Question: which of 14 crystals that contain hafnium has a density of 4.17 g/cm³, within 0.40 g/cm³? The density is calculated with PET-OMAD-S in UPET, one candidate at a time. For every candidate, the mean atomic mass is already known. It is listed below.

| candidate | structure | mean atomic mass (u) |
|---|---|---|
| Zr5HfCN5 | P3m1 | 59.72 |
| HfAl3 | Cu3Au type | 64.86 |
| Hf3Ge2 | P4/mbm | 136.15 |
| Hf4Ti2CN5 | P-3m1 | 74.31 |
| HfTi2SiS8 | Pmmm | 46.57 |
| BaHfPt2 | Amm2 | 176.50 |
| ZrHf2CN2 | Immm | 81.37 |
| ZrHfN2 | R-3m | 74.43 |
| ZrHfN | Pmn2_1 | 94.57 |
| Hf3Pt4 | I4/mmm | 187.97 |
| HfTi3 | P4/mmm | 80.52 |
| HfInIrRu | F-43m | 146.65 |
| La2Hf2O7 | Fd-3m | 67.89 |
| Y2HfTiO7 | Cm | 46.92 |

Among crystals that contain hafnium, those with a higher mean atomic mass mostly have a higher density. The search uses this.

The first candidate is BaHfPt2. Its density is 11.69 g/cm³. The result is above the target. ZrHf2CN2 has a lower mean atomic mass (81.37 u) and is tried next. It gives 11.45 g/cm³. This is too high. The next candidate is HfTi2SiS8, whose mean atomic mass is lower, at 46.57 u. It gives 4.00 g/cm³. This is the crystal searched for. The search ends.